To find a crystal among 10 crystals of space group R3m that contain sulfur with a band gap of 1.939 eV (within 0.080 eV), candidates were calculated one after another at the rSCAN level using VASP. The geometries were taken from earlier relaxations performed with PBEsol.

The mean atomic mass of each candidate, which was already known, is listed in the following table.

```
candidate,mean atomic mass (u)
Zn3Cd2S5,58.1
Mg2SeS,39.9
MgPbSeS,85.6
CdHgSeS,106.0
Hg7Se2S5,123.0
CdHgS2,94.3
Pb5Te2SeS2,143.4
MgCdSeS,61.9
GePbTeS,109.9
Sn4Te3SeS4,88.7
```

The choice among the candidates is guided by earlier results for crystals of space group R3m that contain sulfur, in which a higher mean atomic mass mostly came with a smaller band gap. For the first candidate, Pb5Te2SeS2, the calculation gives 0.881 eV. Since the result falls short of the target, we moved to a lower mean atomic mass and calculated CdHgSeS (106.0 u), obtaining 0.203 eV. This result for CdHgSeS goes against the rule of thumb, moving away from the target, and so the mean atomic mass cannot be all that matters. Being too low, this led us to a candidate with a lower mean atomic mass, namely Zn3Cd2S5 (58.1 u), for which the calculation gives 1.950 eV. The search therefore ends with this crystal, which is the one that was sought.